The task is to find a pressure for ZrTiSi2 (Pmm2). At that pressure, the lattice parameter c should be 4.36 Å, within 0.01 Å. Calculations with PBE in VASP 6.6.1 answer this. The settings at which a calculation may be performed are restricted to 0, 5, 10 and 15 GPa.

The search begins at 0 GPa. There the value is 4.48 Å.

So far the result was too high. It is known that pressure usually shortens the lattice parameters. That pointed to 10 GPa as the next setting. The run gave 4.27 Å.

A straight line through the last two runs reaches the target at about 5.7 GPa. The nearest available setting is 5 GPa. It gives 4.35 Å.

The target is 4.36 Å, and this is within the tolerance. We stop here.